Using PBE in GPAW, I searched for the pressure that gives NiCuPdSn (F-43m) a lattice parameter a of 6.09 Å, within 0.01 Å. I can give results for 0, 2.5, 5 and 7.5 GPa only, since these are the settings at which runs are possible.

I start at 0 GPa, which gives 6.19 Å. The last result was too high. Since pressure usually shortens the lattice parameters, the target lies toward 5 GPa, and that run gave 6.12 Å.

A straight line through the last two runs reaches the target at about 7.1 GPa. The nearest available setting is 7.5 GPa, which gives 6.09 Å. This is within the tolerance, so I stopped after three runs.